Finding the strain along [0001] under uniaxial stress that gives SiC (wurtzite) a chosen minimum direct gap

Our aim is a minimum direct gap of 5.047 eV for SiC (wurtzite), within 0.006 eV, by choosing the strain along [0001] under uniaxial stress. We find the right setting through HSE06@PBE calculations done with GPAW. We take the crystal structures as relaxed earlier with r2SCAN. Only the following settings can be computed: -1.5, -1, -0.5 and 0 %.

We begin at 0 %, which gives 5.080 eV. Too high at the first, end-of-range setting. That leaves settings on one side only. The next, -1 %, gives 5.008 eV. By a linear estimate through the last two runs, the target lies near -0.46 %. The run at -0.5 %, the nearest available setting, gives 5.044 eV. With this, the target of 5.047 eV is met within the tolerance, and we stop.